### Pressure as a control on the volume per atom of InP (zinc blende)

This search targets a volume per atom of 24.63 Å³, within 0.05 Å³, for InP (zinc blende). The variable is the pressure, and PBEsol calculations in Quantum ESPRESSO supply each value. We restrict the runs to 0, 1, 2 and 3 GPa, and no intermediate settings are computed.

A first run at 0 GPa returns 25.33 Å³.
The value so far is too high. Since pressure lowers the volume per atom, the search moves to 1 GPa, which gives 24.97 Å³.
A straight line through the last two runs reaches the target at about 1.9 GPa. The nearest available setting is 2 GPa, and it gives 24.63 Å³.
With this result inside the tolerance, the search concludes.